**Finding a suitable formation energy among crystals that contain strontium**

The task is to find, among 12 crystals that contain strontium, a crystal whose formation energy is -1.773 eV/atom, to within 0.100 eV/atom. Each candidate is calculated in turn with PBEsol in GPAW 26.7.0.

Earlier calculations already give the mean nearest-neighbour distance of each candidate, as listed in the table below.

```
candidate   structure  mean nearest-neighbour distance (Å)
BaSr2Zr3O9      P-3m1                               2.2305
BaSrAl8        P4/mmm                               2.8110
Sr3SeO2         P-3m1                               2.6951
Sr2ZrMoO6      P4/mmm                               2.1726
SrMgSe2        P4/mmm                               2.9524
SrTi2GeO6        P4mm                               1.9421
SrRu2P2        I4/mmm                               2.5025
SrTi2PbO6       Fm-3m                               2.1178
SrHf2PbO6       I-42m                               2.1841
Sr2TiN2Cl2     I4/mmm                               2.3694
SrScGa8          C2/m                               2.6308
BaSrHf2O6        Cmmm                               2.2105
```

Among crystals that contain strontium, earlier results show a general pattern: where the mean nearest-neighbour distance is larger, the formation energy is mostly higher as well. This helps guide the search.

For the first candidate, SrScGa8, the formation energy is -0.333 eV/atom.

Too high. BaSr2Zr3O9, with a smaller mean nearest-neighbour distance of 2.2305 Å, comes next. It yields -3.354 eV/atom.

Joining the last two results with a straight line points to a mean nearest-neighbour distance near 2.4400 Å. The closest remaining candidate is SrRu2P2, at 2.5025 Å, which yields -0.946 eV/atom.

A straight line through the last two results puts the target at a mean nearest-neighbour distance of about 2.4091 Å. Of the remaining candidates, Sr2TiN2Cl2 comes nearest, with 2.3694 Å, and gives -1.758 eV/atom.

This matches the target within the tolerance, so this crystal is the one we were looking for.